**Thickness of a film with (311) faces needed for a chosen mean nearest-neighbour distance in Al2Pt (antifluorite)**

Which thickness of a film with (311) faces brings the mean nearest-neighbour distance of Al2Pt (antifluorite) to 2.492 Å within 0.005 Å? Runs with r2SCAN in the unnamed code answer this. Calculations exist for 3.6, 7.1, 10.7 and 14.2 Å and for no other settings.

At 3.6 Å, the first run gives 2.404 Å. The first run used an end setting and gave a value that was too low. Only settings on one side remain. The next is 7.1 Å, which gives 2.463 Å. The value moved toward the target but stopped short. At 10.7 Å, further on, it is 2.490 Å. This is within the tolerance, so the search ends.